This search covers 9 crystals of space group Pmm2 that contain iodine. The target is a formation energy of -0.596 eV/atom, within 0.020 eV/atom. MACE-MPA-0 calculations in MACE are run for one candidate at a time. The volume per atom of each candidate is known from earlier calculations. The values are listed below.

```
candidate  volume per atom (Å³)
SrHgPI                     36.1
MgNiPI                     25.1
CaZnAsI                    34.9
CaCdAsI                    38.4
BaZnAsI                    40.1
CaMgAsI                    36.6
MgZnPI                     28.7
SrCaPI                     43.1
MgCoPI                     24.5
```

Earlier results for crystals of space group Pmm2 that contain iodine show that those with a larger volume per atom mostly have a lower formation energy. This trend guides the choice of candidates.

1. The first candidate is CaZnAsI. Its formation energy comes out as -0.790 eV/atom.
2. The result falls short of the target. So we choose MgNiPI, whose volume per atom is smaller at 25.1 Å³. Its result is -0.344 eV/atom.
3. A straight line through the last two results puts the target at a volume per atom of about 30.6 Å³. Of the crystals left, MgZnPI comes nearest with 28.7 Å³, and it gives -0.597 eV/atom.

This is the crystal that was looked for. No further candidates need to be checked.